## Controlling the lattice parameter c of GeSn2C (Pmn2_1) by pressure

Calculations with PBEsol in the unnamed code serve to find the pressure that brings the lattice parameter c of GeSn2C (Pmn2_1) to 5.4472 Å, to within 0.0040 Å. Calculations are available only at 0, 1, 2 and 3 GPa, so the answer must be chosen from these settings.

In the first run, at 0 GPa, the value obtained is 5.5064 Å. It is known that pressure usually shortens the lattice parameters. The present value is too high, so the search moves to 1 GPa and obtains 5.4801 Å. A linear estimate places the target at about 2.3 GPa. At 2 GPa, the nearest available setting, the result is 5.4558 Å. Moving on in the same direction to 3 GPa gives 5.4334 Å, since the previous step had not gone far enough. No available setting meets the target. The results for 2 GPa and 3 GPa, which are neighbouring settings, bracket 5.4472 Å, but neither lies within the tolerance. The closer is 2 GPa, with 5.4558 Å, and a straight line between the two results reaches 5.4472 Å at about 2.4 GPa.

The following table summarizes every run in the sequence in which it was carried out.

```
pressure (GPa)   c (Å)
0               5.5064
1               5.4801
2               5.4558
3               5.4334
```